### SnS2 (single layer): solving for the biaxial strain in its plane that yields a given electron affinity

This search looks for the biaxial strain in its plane that brings the electron affinity of SnS2 (single layer) to 5.532 eV within 0.010 eV, using GPAW with LDA. The settings available for a run are -2.4, -1.2, 0, +1.2 and +2.4 %, and nothing in between.

Our first setting is -1.2 %, which gives 5.336 eV. That is too low, and one run does not tell us which way to go, so we try 0 % next. It gives 5.404 eV. Going by a straight line through the two latest results, the target should be at roughly +2.3 %. So we take +2.4 %, the nearest available, and obtain 5.526 eV. That is close enough to 5.532 eV, and the search ends after three runs.